Finding a crystal with a given effective electron mass among crystals of space group Cm

Of 12 crystals of space group Cm, which reaches an effective electron mass of 0.207 mₑ (tolerance 0.010 mₑ)? Each candidate is calculated in turn with PBEsol in SIESTA.

Candidates and their band gap from prior calculations:

| candidate | band gap (eV) |
|---|---|
| MgZrAl4N6 | 3.271 |
| K4AgAuBiSb | 1.017 |
| MgZn3O4 | 1.410 |
| Al2GaIn3N6 | 0.767 |
| Mg3Zn2CdO6 | 1.387 |
| Mg3ZnCd2Se3S3 | 1.724 |
| Al4SbAs3 | 1.129 |
| Zn2CdHgTe4 | 0.528 |
| K4AgAuSbP | 1.012 |
| Mg5HgTe3Se2S | 1.467 |
| Zr2SnPb3O9 | 2.826 |
| Zn2Cd2HgSe5 | 0.421 |

For crystals of space group Cm, band gap and effective electron mass have mostly risen together in earlier results: a larger band gap, a larger effective electron mass. Candidates are picked accordingly.

For Al4SbAs3, calculated first, the result is 0.162 mₑ.

Since the value is below the target, MgZn3O4 follows, with its larger band gap of 1.410 eV. It gives 0.208 mₑ.

Search complete after two runs: MgZn3O4, with 0.208 mₑ.